This search covered 13 crystals that contain oxygen and sought a bulk modulus of 32 GPa, within 6 GPa. Each candidate was calculated individually with MACE-MPA-0 using MACE 0.3.16.

The following table lists the candidates together with their volume per atom, taken from earlier calculations.

```
candidate      structure  volume per atom (Å³)
MgZn3Cd2O6          P31m                  13.8
Sc3GaO             Pm-3m                  16.7
Y2Si3O9         P6_3/mcm                  13.7
Sc2CuO4           I4/mmm                  10.9
MgAl2O4           spinel                   9.7
ZnAlNO            Pca2_1                  11.4
La2ReO5             P4/n                  14.9
Ti3Ag2P6TeO24         R3                  13.7
GeSnO3                Cm                  14.7
Zr3HfSi4O4          I4mm                  13.3
La2YO2            I4/mmm                  28.5
HfTa2NiO8             P2                  11.8
Lu2Si2O7            C2/m                  12.7
```

Candidates were chosen according to earlier findings for crystals that contain oxygen, in which a larger volume per atom mostly accompanied a lower bulk modulus.

First, 105 GPa was obtained for Sc3GaO.

This result was too high, so a crystal with a larger volume per atom was taken next: La2YO2, with 28.5 Å³, gave 33 GPa.

This crystal was accordingly the one sought, and no further candidates were examined after two runs.